Calculations at the PET-OMat-S+D3(BJ) level in UPET are used here to find at which share of Te replaced by Se the formation energy of Cd3HgTe3S (R3m) equals -0.336 eV/atom, within 0.007 eV/atom. For now, the runs are limited to the settings 0, 33.3, 66.7 and 100 %.

The first run, at 33.3 %, gives -0.375 eV/atom. Next comes 0 %, because the value is too low and one run alone does not tell which way to go. This gives -0.335 eV/atom. Here the result falls within the tolerance around the target -0.336 eV/atom, and the search ends. For exactly -0.336 eV/atom, the interpolated setting is about 0.8 %.